Searching among crystals of 5 elements for a chosen Debye temperature

Which of 12 crystals of 5 elements has a Debye temperature of 509.55 K, within 10.00 K? The Debye temperature is calculated with PBE in VASP, one candidate at a time.

Earlier calculations provide the volume per atom of each candidate, as listed below.

| candidate | volume per atom (Å³) |
|---|---|
| BaSrTiSnO6 (Pmm2) | 13.64 |
| Li2MgPbP2O8 (P-3) | 11.13 |
| ZrHfTiSiO8 (I-4m2) | 11.78 |
| Na2LiGa3Se3S3 (P31m) | 20.11 |
| Mg2CdHgTe3S (Pmm2) | 32.56 |
| Al3InSbAs2P (Pmm2) | 25.78 |
| BaSr2Ti2SnO9 (P3m1) | 13.03 |
| BaNa2MgN2O8 (P-3) | 11.76 |
| BaSrHfTiO6 (F-43m) | 13.56 |
| Mg2Zn2SiGeO8 (Imm2) | 10.22 |
| BaCaTi4Pb2O12 (Amm2) | 13.79 |
| Al3InSbAsP2 (Pmm2) | 25.01 |

The choice of candidates is guided by a trend seen in earlier results for crystals of 5 elements, in which a larger volume per atom is mostly accompanied by a lower Debye temperature. Calculated first, Mg2CdHgTe3S has a Debye temperature of 173.50 K. With the value below the target, BaCaTi4Pb2O12 is chosen for its smaller volume per atom of 13.79 Å³. Its result is 367.13 K. The last result lies below the target, which points to a crystal with a smaller volume per atom. Mg2Zn2SiGeO8, at 10.22 Å³, produces 644.65 K. A linear estimate from the last two results gives a volume per atom of about 11.96 Å³. ZrHfTiSiO8 is nearest among those left. Its volume per atom is 11.78 Å³, and it gives 534.15 K. Since the value is too high, the next candidate should have a larger volume per atom. BaSr2Ti2SnO9, with 13.03 Å³, gives 577.12 K. The result for BaSr2Ti2SnO9 moved away from the target, against the rule of thumb, so the volume per atom is evidently not all that counts. The search continues. Since the value is too high, the next candidate should have a larger volume per atom. BaSrTiSnO6, with 13.64 Å³, gives 509.75 K. This crystal fulfils the requirement, and no further candidates need to be examined.